Cd5Se2S3 (R3m): the strain along [0001] under uniaxial stress required for a specified band gap

The question addressed here was at which strain along [0001] under uniaxial stress the band gap of Cd5Se2S3 (R3m) would equal 0.656 eV to within 0.005 eV. It was answered with PBE+D4 calculations in CP2K. The grid of settings comprised -0.75, 0, +0.75 and +1.5 % only.

The first run, at -0.75 %, gave 0.666 eV. Since the result from the extreme setting used first was too high, all remaining candidates lay on one side of it. The run with +0.75 % followed and yielded 0.611 eV. The target lay between the results at -0.75 % and +0.75 %, so the next run was made at 0 %, between them. It gave 0.640 eV. Between -0.75 % and 0 %, two adjacent settings, the results enclosed the target of 0.656 eV, but neither came within the tolerance. The closer of the two was -0.75 %, which gave 0.666 eV. By linear interpolation, the target would be reached at about -0.46 %.